Crystals that contain cadmium: selection by minimum direct gap

This section searches 15 crystals that contain cadmium for one with a minimum direct gap of 2.2 eV to within 0.1 eV, calculating the minimum direct gap of each candidate in turn with HSE06@PBE in GPAW. The crystal structures were relaxed beforehand with r2SCAN.

The mean atomic mass of each candidate is already known:

| candidate | structure | mean atomic mass (u) |
|---|---|---|
| CdHgS2 | Cm | 94.28 |
| Zn2CdSn3Se3S3 | P31m | 77.70 |
| CdF2 | P6_222 | 50.14 |
| BaCd2As2 | P-3m1 | 102.40 |
| CdSnO3 | Pnma | 55.82 |
| Cd5Te4Se | Imm2 | 115.14 |
| CdPbSeS | P6_3mc | 107.66 |
| ZnCd3S4 | Cm | 66.36 |
| BaCdAsF | P4/nmm | 85.92 |
| InCdBr3 | Pnma | 93.39 |
| CdHgS2 | Pca2_1 | 94.28 |
| MgCdSeS | P3m1 | 61.94 |
| CdSnO3 | R-3 | 55.82 |
| Mg2ZnCdTe4 | Cm | 92.10 |
| ZnCdTeSe | R3m | 96.09 |

Earlier results for crystals that contain cadmium show that those with a higher mean atomic mass mostly have a smaller minimum direct gap. This guides the choice of candidates. BaCdAsF is taken first. Result: 1.6 eV. Too low. Moving to a lower mean atomic mass, Zn2CdSn3Se3S3 (77.70 u) is calculated next and gives 1.6 eV. The result is too low. ZnCd3S4, with a lower mean atomic mass of 66.36 u, follows and gives 2.2 eV. This meets the target within the tolerance, and the search among the crystals ends here.